At which biaxial strain in the (100) plane does the volume per atom of TaMo (Cmmm) reach 17.26 Å³, within 0.03 Å³? We answer this with PBE calculations in VASP. Runs can be performed at 0, +0.75, +1.5 and +2.25 %, but not at any intermediate setting.

We start at +2.25 %, which gives 17.35 Å³. Because stretching a crystal usually gives it more volume, a value that is too high points toward +1.5 %. That run gives 17.20 Å³. The search ends without a match. Results for +1.5 % and +2.25 %, two adjacent settings, enclose 17.26 Å³ but both miss the tolerance. We report +1.5 %, at 17.20 Å³, as the closest, and estimate from a straight line that the target would be reached at about +1.80 %.